## Search among films with (110) faces for a crystal with a specified ionisation energy

To identify a crystal with an ionisation energy of 6.543 eV (tolerance 0.100 eV) among 12 films with (110) faces, HSE06@PBE calculations were run in GPAW for one candidate at a time. Structural relaxation had been carried out beforehand with PBE, and those structures were used without change.

Earlier calculations had given the band gap of every candidate. These values are collected in the following table.

```json
[
  {"candidate": "HfSiO4(110)", "crystal structure": "I4_1/amd", "film": "9.4 Å", "band gap (eV)": 6.171},
  {"candidate": "YN(110)", "crystal structure": "rock salt", "film": "6.9 Å", "band gap (eV)": 1.919},
  {"candidate": "ZnO(110)", "crystal structure": "zinc blende", "film": "9.8 Å", "band gap (eV)": 2.699},
  {"candidate": "MgCdO2(110)", "crystal structure": "P4/mmm", "film": "6.9 Å", "band gap (eV)": 1.773},
  {"candidate": "RbNaICl(110)", "crystal structure": "P4mm", "film": "12.9 Å", "band gap (eV)": 4.755},
  {"candidate": "In5Sb3P2(110)", "crystal structure": "–", "film": "12 Å, P at the surface", "band gap (eV)": 0.552},
  {"candidate": "CdTe(110)", "crystal structure": "–", "film": "12 Å, Te at the surface", "band gap (eV)": 1.867},
  {"candidate": "In2AsP(110)", "crystal structure": "–", "film": "8 Å, As at the surface", "band gap (eV)": 1.644},
  {"candidate": "AlP(110)", "crystal structure": "zinc blende", "film": "13.6 Å", "band gap (eV)": 1.799},
  {"candidate": "MgTe(110)", "crystal structure": "zinc blende", "film": "4.6 Å", "band gap (eV)": 3.627},
  {"candidate": "SiC(110)", "crystal structure": "zinc blende", "film": "12.3 Å, H-capped", "band gap (eV)": 2.755},
  {"candidate": "KCl(110)", "crystal structure": "CsCl type", "film": "13.6 Å", "band gap (eV)": 5.463}
]
```

For films with (110) faces, previous results indicated that a larger band gap was mostly accompanied by a higher ionisation energy. This trend was used to choose the next candidate. The search began with HfSiO4(110), which gave 9.162 eV. The value was above the target. A crystal with a smaller band gap, SiC(110) at 2.755 eV, was calculated next and yielded 5.666 eV. A straight line through the last two results placed the target at a band gap of about 3.612 eV. Of the remaining candidates, MgTe(110) came closest (3.627 eV) and gave 6.461 eV. This crystal was therefore the one sought, and the search ended.